# Sheets that contain tellurium: finding a match for a target minimum direct gap

Which of these 12 sheets that contain tellurium has a minimum direct gap of 1.24 eV, within 0.04 eV? We find out by calculating minimum direct gap for one candidate after another with LDA in GPAW 26.7.0.

For each candidate, the mean nearest-neighbour distance is already known from earlier calculations, as shown in the table.

| candidate | form | mean nearest-neighbour distance (Å) |
|---|---|---|
| Sc2Te2Se | single layer | 2.732 |
| Y2TeSe2 | single layer | 2.835 |
| SbAsTe2Se | single layer | 2.812 |
| Al4Te2SeS | single layer | 2.439 |
| WTeS | single layer | 2.494 |
| In4TeSe2S | single layer | 2.591 |
| Sc2TeSe2 | single layer | 2.649 |
| In4TeSeS2 | single layer | 2.549 |
| PbSb2Te2Se2 | single layer | 2.906 |
| InSnBiTe4 | single layer | 2.989 |
| Sn2TeSe | single layer | 2.770 |
| MoTe2 | turned 180°, Te over Te | 2.681 |

In sheets that contain tellurium, the trend from earlier results is that the minimum direct gap is mostly smaller where the mean nearest-neighbour distance is larger. We'll let that guide the choice.

Our first calculation is for In4TeSeS2, and it gives 1.33 eV. The value being too high, the search turns to In4TeSe2S, which has a larger mean nearest-neighbour distance (2.591 Å). Its calculated value is 1.45 eV. So In4TeSe2S took us further from the target, even though mean nearest-neighbour distance said otherwise. Mean nearest-neighbour distance is only a rough guide, and the search continues. Since the result is above the target, we pick Sc2TeSe2 with its larger mean nearest-neighbour distance of 2.649 Å. That gives 1.27 eV. This one meets the target of 1.24 eV within the tolerance, which makes it the crystal we were after.